## Crystals of space group P-6m2: selection by maximum zone-centre phonon frequency without LO shift

Among 14 crystals of space group P-6m2, a crystal is sought whose maximum zone-centre phonon frequency without LO shift equals 180.1 cm⁻¹, within 20.0 cm⁻¹. Each candidate is calculated in turn with PBEsol in VASP.

Known from earlier calculations, the mean nearest-neighbour distance of the candidates is as follows.

| candidate | mean nearest-neighbour distance (Å) |
|---|---|
| CaAlGe | 2.71 |
| CsZnP | 2.80 |
| Cu2SnSb | 2.60 |
| Fe2SeS | 2.31 |
| Al2NiCu | 2.48 |
| ZrWC2 | 2.23 |
| KCaCO3F | 1.77 |
| SiGe | 2.39 |
| Zn2PBr | 2.48 |
| Pt3Ru3W2 | 2.70 |
| Mn2TeSe | 2.66 |
| LuY2ScO6 | 2.13 |
| InSbS2 | 2.69 |
| NiRh3 | 2.57 |

Guided by earlier results for crystals of space group P-6m2, in which a larger mean nearest-neighbour distance mostly came with a lower maximum zone-centre phonon frequency without LO shift, the search picks its candidates accordingly.

Calculation begins with NiRh3, which gives 271.6 cm⁻¹. Too high a result leads to Mn2TeSe, a candidate with a larger mean nearest-neighbour distance (2.66 Å). The calculation gives 183.1 cm⁻¹. Since its value falls within the tolerance, this crystal is the one sought.